Which of 12 crystals of space group R3m has a density of 5.451 g/cm³, to within 0.200 g/cm³? We calculate the density with PET-OMat-S in UPET, one candidate at a time.

We start from the mean atomic mass of the candidates, known in advance and given in the following table.

| candidate | mean atomic mass (u) |
|---|---|
| GaInAs2 | 83.60 |
| Li2Co3NiO8 | 26.95 |
| In5As2P2N | 79.99 |
| GaBAsN | 42.37 |
| Si3Ge3Pb2C2 | 74.06 |
| InAuTeSe | 129.59 |
| GaIn3N4 | 58.78 |
| Si5Sn3 | 62.07 |
| Nb4W3 | 131.88 |
| Al3In2Bi5 | 135.55 |
| AlIn6Sb3As4 | 98.63 |
| CrCd2FePt2 | 120.47 |

Among crystals of space group R3m, a higher mean atomic mass has mostly gone together with a higher density in earlier results, and this guides our choice. The first candidate is Si3Ge3Pb2C2, and its density comes out as 6.055 g/cm³. The value lies above the target. Moving to a lower mean atomic mass, we calculate GaIn3N4, whose mean atomic mass is 58.78 u, and get 6.500 g/cm³. The value for GaIn3N4 lies further from the target, which the rule of thumb did not predict. So the mean atomic mass is not all that matters, and we go on. Since we are above the target, we choose a crystal with a lower mean atomic mass. GaBAsN, at 42.37 u, gives 5.353 g/cm³. This value is within the tolerance, so this crystal is the one we wanted.